## Pressure required for a target volume per atom in AlB3N4 (R3m)

Calculations with PBE in VASP were used to find the pressure at which the volume per atom of AlB3N4 (R3m) came to 7.023 Å³, to within 0.005 Å³. Runs were available for 0, 1.5, 3 and 4.5 GPa, and only for these.

The run at 0 GPa came first and yielded 7.091 Å³. The result up to this point was too high, and pressure lowers the volume per atom. The search accordingly moved to 3 GPa, where the value was 7.021 Å³. The search ended here, since the result was within the tolerance.